## Pressure and the mean nearest-neighbour distance of Pt (fcc)

This section asks one question. What pressure gives Pt (fcc) a mean nearest-neighbour distance of 2.7349 Å, within 0.0010 Å? Runs with LDA in GPAW settle it. The available settings are 0, 2.5, 5 and 10 GPa. No others can be used.

The first run, at 0 GPa, gives 2.7496 Å. The value so far is too high. It is known that pressure usually brings the atoms closer together. The next run therefore used 2.5 GPa and gave 2.7422 Å. The last two runs define a straight line. It meets the target near 5.0 GPa. The nearest setting we can use is 5 GPa, which gives 2.7351 Å. This meets the target of 2.7349 Å within the tolerance. The search ends after three runs.

Each run is listed in the table below, in sequence.

```
pressure (GPa),mean nearest-neighbour distance (Å)
0,2.7496
2.5,2.7422
5,2.7351
```